Adjustment of strain along [11-20] under uniaxial stress to meet a volume per atom specification for Li3Bi (P6_3/mmc)

To find the strain along [11-20] under uniaxial stress that brings the volume per atom of Li3Bi (P6_3/mmc) to 19.969 Å³ (within 0.020 Å³), a series of LDA calculations was run in GPAW. Runs are available only at 0, +0.8, +1.6 and +2.4 %.

Run 1 was made at 0 % and gave 19.716 Å³. So far the value is too low, and stretching a crystal usually gives it more volume. On that basis +0.8 % is next. Outcome: 19.838 Å³.

A straight line through the last two runs reaches the target at about +1.66 %. The nearest available setting is +1.6 %, which gives 19.961 Å³. The result meets the target (19.969 Å³) within tolerance. Search complete.